The question is this. At which biaxial strain in the (0001) plane does the minimum direct gap of MgZnSe2 (P3m1) reach 2.07 eV, within 0.01 eV? Calculations with MS2 in GPAW will answer it. The structures used here come from an earlier relaxation with PBEsol. The choice of setting is limited. A run can be made at -1.6, -0.8, 0, +0.8 and +1.6 % only.

We begin at 0 %. The result is 2.11 eV. The value is above the target. The direction to move is not yet known, so we try +0.8 %. The result is 2.07 eV. With 2.07 eV at +0.8 %, the target is met. The search is finished after two runs.